We want to find the biaxial strain in the (001) plane at which ZrTi3O8 (C2/m) has a band gap of 1.97 eV, give or take 0.01 eV. To do so, we run calculations with LDA in Quantum ESPRESSO. The calculations can only be carried out at a fixed set of settings, namely -2, -1, 0, +1 and +2 %.

The first run, at 0 %, gives 1.95 eV. That is too low, and a single run does not show which way to move, so a second run is made at +2 %. It gives 1.89 eV. A straight line through the last two runs reaches the target at about -0.7 %. The nearest available setting is -1 %, which gives 1.97 eV. That result lies within the tolerance, and the search ends here, after three runs.